Finding the pressure that gives CuPd (CsCl type) a chosen product of resistivity and mean free path

The product of resistivity and mean free path of CuPd (CsCl type) is to be brought to 7.77 ×10⁻¹⁶ Ω m², within 0.05 ×10⁻¹⁶ Ω m², by a suitable choice of pressure. The calculations use PBEsol in GPAW. Only the settings 0, 5, 10 and 20 GPa are available for runs.

Starting at 0 GPa, the calculation gives 8.68 ×10⁻¹⁶ Ω m².

The search began at the edge of the available settings, where the result came out too high. This leaves one direction open, and the run with 10 GPa gives 8.12 ×10⁻¹⁶ Ω m².

A linear estimate from the last two results places the target near 16.2 GPa, so the next run is at 20 GPa, the closest setting. It gives 7.76 ×10⁻¹⁶ Ω m².

Since this falls within the tolerance, the search is complete after three runs.